For TiC (rock salt), the biaxial strain in the (111) plane is sought at which the mean nearest-neighbour distance amounts to 2.1674 Å, with a tolerance of 0.0020 Å. Calculations with PBEsol in VASP 6.6.1 serve to find it. The settings open to calculation are restricted to 0, +1, +2 and +3 %.

The search is begun at 0 %, where 2.1473 Å is obtained. The value obtained so far is too low. Since stretching a crystal usually moves its atoms apart, the next run is made at +1 %, which gives 2.1572 Å. If the last two runs are joined by a straight line, the target is reached at about +2.0 %. The nearest setting that can be used is +2 %, where the value is 2.1673 Å. With this result the target of 2.1674 Å is reached within the tolerance, and the search is ended.

The following table records all of the runs described above, in chronological order.

| strain (%) | mean nearest-neighbour distance (Å) |
|---|---|
| 0 | 2.1473 |
| 1 | 2.1572 |
| 2 | 2.1673 |